### A search among crystals of three elements for a prescribed effective hole mass

We search 11 crystals of three elements for one with an effective hole mass of 0.566 mₑ within 0.080 mₑ, calculating effective hole mass with PBE in Quantum ESPRESSO 7.5 for one candidate at a time. Structural relaxation was performed with PBEsol before the property calculations.

From earlier calculations, the candidates have the following minimum direct gaps:

```
candidate         minimum direct gap (eV)
Mg6AsP3 (R-3m)                        0.7
Al2GaN3 (I4/mmm)                      3.5
Si4GeSn (Imm2)                        0.3
AlGaO3 (R-3c)                         3.1
Si2N2O (Cmc2_1)                       5.1
YNbO4 (Cmmm)                          2.5
Sc2AlN3 (C2/m)                        1.3
Sc3TaO7 (C222_1)                      3.6
CaLiSb (P4/nmm)                       0.8
ScTaO4 (I-4m2)                        3.1
Mg4TeSe3 (P3m1)                       1.7
```

Among crystals of three elements, previous calculations indicate that those with a larger minimum direct gap mostly have a larger effective hole mass, which is used to select the next candidate. Starting with Al2GaN3, the effective hole mass is 0.715 mₑ. The next candidate, AlGaO3, has a smaller minimum direct gap of 3.1 eV, chosen because the last result was too high. Its result is 0.816 mₑ. AlGaO3 departs from the assumed trend, so factors other than minimum direct gap also contribute. The search continues. The next candidate, YNbO4, has a smaller minimum direct gap of 2.5 eV, chosen because the last result was too high. Its result is 2.299 mₑ. The result for YNbO4 moved away from the target, contrary to the rule of thumb, indicating that minimum direct gap is not the only factor. Since the result is too high, the next candidate has a smaller minimum direct gap. Mg6AsP3, with 0.7 eV, gives 0.518 mₑ. This is the crystal that was sought, and the search ends.